**A search over biaxial strain in the (001) plane for a given strain normal to the plane in W2TeO9 (P4/mmm)**

We want to find the biaxial strain in the (001) plane at which W2TeO9 (P4/mmm) has a strain normal to the plane of -0.038 %, within 0.005 %. The runs are done with PBEsol, using Quantum ESPRESSO 7.5. The calculations are limited to a fixed set of settings, namely -2, -1, +1 and +2 %, and no values in between are available.

Starting at -2 %, we find 0.179 %. The value so far is too high. Since a crystal that is stretched in a plane usually gets thinner across it, the next setting should lie on the side this indicates, and so we take -1 %, which gives 0.077 %. The straight line through the two most recent results crosses the target close to +0.1 %. So we run at +1 %, the nearest setting, and get -0.036 %. That meets the tolerance, and we can stop after three runs.